The task is to find a biaxial strain in the (10-10) plane for WMoSb2 (P-6m2). At that biaxial strain in the (10-10) plane, the mean nearest-neighbour distance should be 2.7461 Å, within 0.0010 Å. Calculations with PET-MAD-S 1.6 in UPET answer this. The settings at which a calculation may be performed are restricted to -0.8, 0, +0.8 and +1.6 %.

The first result is 2.7340 Å. It comes from the run at 0 %. So far the result was too low. It is known that stretching a crystal usually moves its atoms apart. That pointed to +0.8 % as the next setting. The run gave 2.7389 Å. Draw a straight line through the last two results. It meets the target near +1.98 %. The closest setting is +1.6 %, which gives 2.7457 Å. The target is 2.7461 Å, and this is within the tolerance. We stop here.